Which of 14 crystals that contain gallium has an effective hole mass of 0.288 mₑ, to within 0.060 mₑ? The effective hole mass is obtained candidate by candidate from r2SCAN calculations in VASP 6.6.1. The calculations start from structures that had already been relaxed with PBEsol. The table below lists the minimum direct gap of each candidate, taken from earlier calculations.

| candidate | structure | minimum direct gap (eV) |
|---|---|---|
| ScGaIn2O6 | R3 | 3.225 |
| Ga5As4P | R3m | 1.150 |
| Al3Ga4SbAs6 | I-4m2 | 1.163 |
| GaIn2BN4 | Pm | 1.080 |
| Lu2GaInO6 | P-6m2 | 3.159 |
| GaTlTeSe | Fmmm | 0.627 |
| Ga3SbAsP | Imm2 | 0.691 |
| YZnGaO4 | R3m | 3.003 |
| Ga5AsP4 | R3m | 1.701 |
| AlGa2InSb4 | Cm | 0.412 |
| La2ScGaO6 | P4/mmm | 3.377 |
| YAlGa2N4 | P3m1 | 2.507 |
| AlGaInAs3 | Cm | 1.071 |
| Al4GaSb5 | R3m | 0.989 |

For crystals that contain gallium, previous results show a larger effective hole mass in most cases where the minimum direct gap is larger. This relation directs the search.

YAlGa2N4 is taken first and gives 0.879 mₑ.

Since the result is too high, Ga5AsP4 is chosen next for its smaller minimum direct gap (1.701 eV). Its calculation yields 0.229 mₑ.

This crystal thus meets the target of 0.288 mₑ within the tolerance and ends the search after two runs.